Screening crystals that contain tantalum for a wanted density of states at the Fermi level

The question for this entry: which of 9 crystals that contain tantalum has a density of states at the Fermi level of 0.649 states/eV per atom, within 0.050 states/eV per atom? We calculate the density of states at the Fermi level with PBE in VASP, one candidate at a time. The atomic positions and cell shapes used here were obtained earlier with PBEsol. For every candidate we already know the mean atomic mass. It is listed below.

```
candidate	structure	mean atomic mass (u)
Ta3Ir3SiGe2	P-6	143.65
TaNbN2	P-6m2	75.47
TaMoC2	R-3m	75.23
TaAl2Co	I-4m2	73.46
TaAl2Ir	I-4m2	106.78
TiTa	CsCl type	114.41
TiTa	Cmmm	114.41
Ta3Co3SiGe2	P-6	99.22
Ta4C3N	Fmm2	96.73
```

Earlier results for crystals that contain tantalum show that those with a higher mean atomic mass mostly have a higher density of states at the Fermi level. We use this to guide the choice among the candidates.

The first candidate is TaNbN2. Its density of states at the Fermi level comes out as 0.191 states/eV per atom.

Too low. The next candidate is Ta4C3N, with a higher mean atomic mass of 96.73 u, and it gives 0.618 states/eV per atom.

That meets the target of 0.649 states/eV per atom within the tolerance, and the search stops here.